Searching crystals of space group F-43m that contain sulfur for a crystal with a chosen formation energy

One of 10 crystals of space group F-43m that contain sulfur is wanted with a formation energy of −0.568 eV/atom, within 0.040 eV/atom. Candidates are calculated one at a time with r2SCAN, using the unnamed code.

Each candidate's volume per atom has been calculated before, and those values are collected below.

| candidate | volume per atom (Å³) |
|---|---|
| CsAgMoS4 | 43.91 |
| CsCuMoS4 | 37.64 |
| ZnSO4 | 19.69 |
| BeSO4 | 14.75 |
| CsHgMoS4 | 48.59 |
| CsLiMoS4 | 40.35 |
| CsInMoS4 | 54.74 |
| LiTi4CuS8 | 18.09 |
| HgSO4 | 24.98 |
| MgIn4HgS8 | 22.96 |

The choice is guided by a trend seen in earlier results for crystals of space group F-43m that contain sulfur: those with a larger volume per atom mostly have a higher formation energy as well.

The first candidate is CsLiMoS4, and its formation energy comes out at −0.974 eV/atom. The result falls short, which calls for a crystal with a larger volume per atom. The choice falls on CsInMoS4, at 54.74 Å³, and the calculation gives −0.593 eV/atom. The result sits close enough to the target to settle the matter, and the search ends with this crystal after two runs.